Which of 14 silver-doped crystals has a change in volume per atom of 1.41 %, within 0.20 %? The change in volume per atom is calculated for one candidate at a time, with MACE-MPA-0 in MACE.

Earlier calculations provide the distance to the site's neighbours. The table shows it for each candidate.

```
candidate   crystal structure                      defect  mean distance to neighbours (Å)
HfSiO4               I4_1/amd  Ag-doped, cell of 36 atoms                           2.3328
MgWO4                    P2/c  Ag-doped, cell of 24 atoms                           2.2588
Li3NbS4                 P-43m  Ag-doped, cell of 32 atoms                           2.6124
Cu2ZnSnSe4              I-42m  Ag-doped, cell of 32 atoms                           2.6194
SiO2                 P4_2/mnm  Ag-doped, cell of 24 atoms                           2.0062
Mg2Si            antifluorite  Ag-doped, cell of 48 atoms                           2.7676
LuScPt2Bi2                R3m  Ag-doped, cell of 24 atoms                           2.9373
Zr2Pt2SiGe                R3m  Ag-doped, cell of 24 atoms                           2.6882
In2Au            antifluorite  Ag-doped, cell of 24 atoms                           2.8992
Y3Pd4                     R-3  Ag-doped, cell of 28 atoms                           3.0386
Mg3Zn2CdO6               P3m1  Ag-doped, cell of 36 atoms                           2.2879
Cu3Sn                P6_3/mmc  Ag-doped, cell of 24 atoms                           2.7936
Fe                        bcc  Ag-doped, cell of 32 atoms                           2.5749
LiSiNO                 Pca2_1  Ag-doped, cell of 32 atoms                           2.2962
```

Earlier results for silver-doped crystals show that a larger distance to the site's neighbours mostly goes with a smaller change in volume per atom. We use this to choose.

Start with Ag-doped Zr2Pt2SiGe. The result is 0.33 %. Below the target. The next candidate, Ag-doped Fe, has a smaller distance to the site's neighbours of 2.5749 Å. It gives 1.33 %. This crystal matches the target. The search ends.